The aim was to find the thickness of a film with (100) faces at which the minimum direct gap of ScInO3 (C2/m) reached 2.192 eV, within 0.004 eV. This was done with PBEsol calculations in VASP. Runs were possible at 5.7, 11.5, 17.2 and 23 Å and at no intermediate or further settings.

The first value obtained, at 23 Å, was 2.204 eV. At the outermost setting the value was too high. This left the settings on one side only, and of these 11.5 Å was taken next. It gave 2.156 eV. The results at 11.5 Å and 23 Å bracketed the target, and a run at 17.2 Å, between them, gave 2.193 eV. Since this fell within the tolerance, the search stopped after three runs.